This search seeks the strain along [100] under uniaxial stress for which Nb2AsP (Cm) has a volume per atom of 16.458 Å³, with a tolerance of 0.010 Å³. Each run is a PET-OMAD-S calculation performed in UPET. Calculations are available only at the following settings: -2, -1, 0, +1 and +2 %.

Starting at 0 %, one obtains 16.383 Å³. The result up to this point is too low. Given that stretching a crystal usually gives it more volume, the setting +1 % is examined next. It gives 16.455 Å³. At +1 % the value of 16.455 Å³ meets the target, and the search concludes after two runs.